The aim is to identify which of 8 crystals that contain indium has a formation energy of -2.25 eV/atom, within 0.09 eV/atom. The formation energy is calculated for one candidate at a time, using HSE06 in the unnamed plane-wave code.

Values of the mean nearest-neighbour distance from earlier calculations are available for each candidate and are shown in the table below.

```
candidate,structure,mean nearest-neighbour distance (Å)
TaNbIn2O8,P2,1.95
In2Ag,antifluorite,2.88
In2S3,R-3c,2.56
Ga2In2Bi3As,Pmm2,2.72
InSbF6,R-3,2.03
Ti3In,P4/mmm,2.83
Li2InBS4,I-4,2.13
La3InO,Pm-3m,2.75
```

Earlier results for crystals that contain indium show that those with a larger mean nearest-neighbour distance mostly have a higher formation energy. This relation is used to guide the choice of candidates. The first candidate is TaNbIn2O8, whose formation energy comes out as -2.39 eV/atom. This is too low, so a crystal with a larger mean nearest-neighbour distance is chosen next: InSbF6, with a mean nearest-neighbour distance of 2.03 Å. It gives -2.29 eV/atom. This crystal is therefore the one sought, and the search ends after two runs.